# Which number of layers gives GaSe (P6_3/mmc) the ionisation energy we want?

Using PBE+D4 in CP2K, I look for the number of layers at which the ionisation energy of GaSe (P6_3/mmc) equals 6.0 eV, within 0.1 eV. I took crystal structures that had already been relaxed with PBE+D3(BJ). Keep in mind that the calculations cover just 1, 2, 3 and 4 layers. Values in between were not computed.

I begin with 3 layers, which yields 5.4 eV. The result falls short of the target, and a single run gives no direction. I therefore try 2 layers, which yields 5.6 eV. I keep going the same way, to 1 layer, since the last step was right but too short. It yields 5.9 eV. At 1 layer I get 5.9 eV, which meets the target of 6.0 eV. The search took three runs.